## Searching crystals of two elements for a given band gap

The search covers 13 crystals of two elements and seeks a band gap of 6.185 eV, within 0.200 eV. Each step is one PBEsol+D3 calculation in PySCF. Before these calculations, each structure was relaxed with PBEsol. The table lists the known mean atomic mass of each candidate.

| candidate | structure | mean atomic mass (u) |
|---|---|---|
| AlP | wurtzite | 29 |
| AlN | rock salt | 20 |
| RbCl | rock salt | 60 |
| InSb | zinc blende | 118 |
| SnC | wurtzite | 65 |
| Li3Sb | Fm-3m | 36 |
| Na2Se | antifluorite | 42 |
| SnC | zinc blende | 65 |
| CdTe | zinc blende | 120 |
| CsBr | CsCl type | 106 |
| CuCl | rock salt | 49 |
| SiO2 | P3_121 | 20 |
| CO2 | P3_121 | 15 |

Since earlier results for crystals of two elements mostly pair a higher mean atomic mass with a smaller band gap, the search is guided by the mean atomic mass.

First candidate: InSb, with 0.000 eV. The value falls short of the target, so the choice moves to a lower mean atomic mass. AlN (20 u) gives 4.439 eV. The result is below the target. A lower mean atomic mass is needed, so CO2 (15 u) comes next and gives 6.188 eV. That is the crystal we were looking for, found after three runs.